The aim is to set the biaxial strain in the (0001) plane so that In3AsPN (P3m1) reaches a density of 5.524 g/cm³, to within 0.020 g/cm³. Calculations with PET-OMAD-S in UPET are used for this. The available settings are 0, +1.5, +3 and +4.5 %. No others can be run.

We start at +4.5 %. The result is 5.319 g/cm³. The current value is too low. It is known that stretching a crystal usually lowers its density. This points towards +1.5 %, which gives 5.537 g/cm³. That is close enough to 5.524 g/cm³. The search stops after two runs. An interpolation between the runs puts the exact value of 5.524 g/cm³ at roughly +1.68 %.